## Density of ZrSnSe3S (P3m1) as a function of biaxial strain in the (0001) plane

Calculations with r2SCAN+rVV10 in VASP 6.6.1 are used to find the biaxial strain in the (0001) plane that brings the density of ZrSnSe3S (P3m1) to 5.43 g/cm³ within 0.02 g/cm³. Calculations are available only at the following settings: -2.4, -1.2, 0, +1.2 and +2.4 %.

The search begins at +2.4 %, which gives 5.07 g/cm³. At this stage the result is too low. It is known that stretching a crystal usually lowers its density. The search therefore moves to +1.2 %, where the value is 5.15 g/cm³. Drawing a straight line through the two most recent results gives an estimate of about −3.0 %. At −2.4 %, the nearest setting available, the value is 5.42 g/cm³. This meets the tolerance, and the search is complete after three runs.

The following table records all runs described above, in chronological order.

| strain (%) | density (g/cm³) |
|---|---|
| 2.4 | 5.07 |
| 1.2 | 5.15 |
| −2.4 | 5.42 |